What biaxial strain in the (0001) plane brings the density of ScFeBi2O6 (R3) to 7.704 g/cm³? We accept anything within 0.010 g/cm³ and find it with PBEsol calculations in the unnamed plane-wave code. The settings we can run are -1, 0, +1 and +2 %, and those are the only ones available to us.

At 0 %, our first calculation comes out at 7.899 g/cm³. Here the physics tells us where to go: stretching a crystal usually lowers its density. Our value is too high, so we step to +1 % and get 7.806 g/cm³. The linear estimate from the last two runs is about +2.1 %. We take +2 %, the nearest setting we have, which gives 7.709 g/cm³. That falls within the tolerance, so we are done.